For LaYAl2O6 (R32), find the strain along [0001] under uniaxial stress that gives a volume per atom of 10.464 Å³, within 0.010 Å³. Method PBEsol, program VASP. Runs are possible only at -3, -2, -1 and 0 %.

Run 1, at -1 %, gives 10.394 Å³. So far the value is too low. It is known that stretching a crystal usually gives it more volume, so the next run uses 0 % and gives 10.459 Å³. This lies within tolerance. No further runs are needed.